Using PBE in GPAW, the formation energy is calculated candidate by candidate until one of the 13 crystals that contain hafnium comes within 0.100 eV/atom of −2.961 eV/atom. Already available for all candidates is the mean atomic mass, given in this table.

| candidate | mean atomic mass (u) |
|---|---|
| HfCoRh2Ir3As4 (Pm) | 120.0 |
| HfMoSi4 (P4/mmm) | 64.5 |
| HfTa2SiC2 (P3m1) | 98.7 |
| Hf4AlGa (P4/nbm) | 135.1 |
| Hf2SiSnO8 (I-4m2) | 52.6 |
| HfMoO5 (Pm) | 50.6 |
| HfTiCd2O6 (R3) | 54.7 |
| Zr3HfSi2Ge2 (Pm) | 81.7 |
| HfTiO4 (P-42_1m) | 48.4 |
| HfTi2NbO8 (C222) | 41.3 |
| ZrHfSe4 (P2_1/m) | 97.6 |
| Ba3Mg2Hf3Sb10 (Amm2) | 123.0 |
| HfVGe (I4/mmm) | 100.7 |

Among crystals that contain hafnium, a higher mean atomic mass has mostly gone with a higher formation energy in earlier results, and the search uses this as a guide.

First in line is HfTa2SiC2, with a formation energy of −0.599 eV/atom.

That is too high, so a crystal with a lower mean atomic mass comes next: HfTi2NbO8, with 41.3 u. It gives −2.999 eV/atom.

With this result, the search has found its crystal.